**Finding the share of Ti replaced by Hf that gives TiNiSi (half-Heusler) a prescribed volume per atom**

The question to be answered is at which share of Ti replaced by Hf the volume per atom of TiNiSi (half-Heusler) reaches 13.99 Å³, within 0.08 Å³. It is answered by calculations with PBEsol in VASP 6.6.1. It is assumed that runs are possible at 0, 25, 50, 75 and 100 % and at no other settings.

A starting value of 14.41 Å³ is obtained at 25 %. This is too high, and from a single run the direction of the next step cannot be known. A second run is therefore made at 50 %, giving 14.82 Å³.

The result moved away from the target. A run is therefore made on the other side, at 0 %, and 13.98 Å³ is obtained. The required value, 13.99 Å³, is reproduced within the tolerance, and the search is concluded.

All runs described above are listed below in the order in which they were carried out.

| share replaced (%) | volume per atom (Å³) |
|---|---|
| 25 | 14.41 |
| 50 | 14.82 |
| 0 | 13.98 |